**Setting the volume per atom of Zr2NbAlO8 (I-4) by strain along [001] under uniaxial stress**

Sought here is the strain along [001] under uniaxial stress at which Zr2NbAlO8 (I-4) attains a volume per atom of 10.979 Å³, within 0.008 Å³, as calculated with CHGNet 0.3.0 in the chgnet package. Only the following settings are available for the runs: -3, -2, -1 and 0 %.

With the first setting, -3 %, the value is 10.926 Å³. Because stretching a crystal usually gives it more volume, a value that is too low calls for a move toward -2 %. The run there gives 10.977 Å³. Since the result falls within the tolerance of the target, the search ends.